Using SevenNet-0 in SevenNet, we calculate the substitution energy of 8 point defects in crystals that contain aluminium one at a time until one lies within 0.1 eV of 1.2 eV.

The table below lists the distance to the site's neighbours of each candidate from earlier calculations.

| candidate | crystal structure | defect | mean distance to neighbours (Å) |
|---|---|---|---|
| Al2O3 | R-3c | Ga-doped, cell of 40 atoms | 1.9963 |
| SrAl2Si2 | P-3m1 | Y-doped, cell of 30 atoms | 3.0583 |
| Al4Co3Rh | Im-3m | Fe-doped, cell of 32 atoms | 2.5349 |
| Al3Pt2 | P-3m1 | Cd-doped, −0.8% biaxial strain in the (0001) plane, cell of 45 atoms | 2.9169 |
| Sc5AlN6 | C2/m | C-doped, cell of 24 atoms | 2.2543 |
| TiAl3 | Cu3Au type | Sn-doped, cell of 32 atoms | 2.8887 |
| LaAlO3 | I4/mcm | Hg-doped, cell of 40 atoms | 2.2126 |
| AlNi4As3 | P-6m2 | Ge-doped, cell of 32 atoms | 2.4031 |

For point defects in crystals that contain aluminium, earlier results link a larger distance to the site's neighbours to a lower substitution energy in most cases. The choice of candidates follows this rule. We start with Hg-doped LaAlO3 and obtain a substitution energy of 9.8 eV. The result exceeds the target. We pick a crystal with a larger distance to the site's neighbours, Y-doped SrAl2Si2 at 3.0583 Å, and obtain −0.3 eV. The last two results, joined by a straight line, point to a distance to the site's neighbours near 2.9327 Å. Running Cd-doped Al3Pt2, whose distance to the site's neighbours of 2.9169 Å is the nearest among those left, gives 1.2 eV. With this result the target of 1.2 eV is met, and the search among the crystals is complete.